The aim is to find the pressure at which the density of CaZrO3 (cubic perovskite) equals 4.426 g/cm³ to within 0.006 g/cm³. Calculations were performed with PBEsol in VASP. Within this data set, the setting takes the values 0, 1.5, 3 and 4.5 GPa only.

The initial calculation at 0 GPa yields 4.318 g/cm³. The value obtained so far is too low, and pressure raises the density. The search therefore moved to 1.5 GPa, where the result is 4.356 g/cm³. A straight line through the last two runs reaches the target at about 4.3 GPa. The nearest available setting is 4.5 GPa, which gives 4.430 g/cm³. With this result inside the tolerance, the search is complete. It required three runs.